This search covered 10 crystals that contain tin and sought a density of 4.55 g/cm³, within 0.30 g/cm³. Each candidate was calculated individually with PET-OMat-S using UPET. Each candidate is listed below together with its known mean atomic mass.

| candidate | structure | mean atomic mass (u) |
|---|---|---|
| InSn3 | I4/mmm | 117.74 |
| ZrSnSe4 | Cmmm | 87.64 |
| SnO2 | P6_3/mmc | 50.24 |
| Ge5Sn2Pb | P3m1 | 100.97 |
| GdYPt2Sn2 | R3m | 145.62 |
| Si5Sn4C | Cm | 62.73 |
| Pd3Sn | Cu3Au type | 109.49 |
| Cd3Pt3Sn2 | Pm | 144.99 |
| Ni3Pd3Sn2 | Pmm2 | 91.59 |
| Fe2SiSn | P-6m2 | 64.62 |

For crystals that contain tin, earlier results indicated that the density was mostly higher when the mean atomic mass was higher. The choice of candidates followed this trend.

First, 7.04 g/cm³ was obtained for InSn3. The value lay above the target, and the search moved to a lower mean atomic mass. The candidate Ni3Pd3Sn2, with a mean atomic mass of 91.59 u, gave 10.25 g/cm³. Contrary to the guiding tendency, the result for Ni3Pd3Sn2 moved away from the target. Factors other than the mean atomic mass evidently played a role, and the search continued. To lower the result, we selected SnO2, whose mean atomic mass of 50.24 u was lower, and obtained 2.83 g/cm³. A straight line through the last two results placed the target at a mean atomic mass of about 59.83 u. Of the remaining candidates, Si5Sn4C came closest, with 62.73 u, and gave 4.51 g/cm³. This value fell within the tolerance, so the crystal was accepted and the search was concluded.